# Volume per atom of Nb2AsP (Cc) as a function of biaxial strain in the (001) plane, and where it meets the target

The question here is at which biaxial strain in the (001) plane the volume per atom of Nb2AsP (Cc) reaches 16.600 Å³, within 0.030 Å³. I answered it with r2SCAN calculations in VASP. I should say that runs are possible at -1.6, -0.8, 0, +0.8 and +1.6 % and at nothing in between.

The first setting tried was +1.6 %, and it gave 17.011 Å³. Up to now the value is too high. It is known that stretching a crystal usually gives it more volume. Following that, the search moves on to 0 %, where the result is 16.737 Å³. A straight line through the last two runs reaches the target at about −0.80 %. The nearest setting available is −0.8 %, which gave 16.582 Å³. That meets the target within the tolerance, so there was no need to go further. In all, the search used three runs.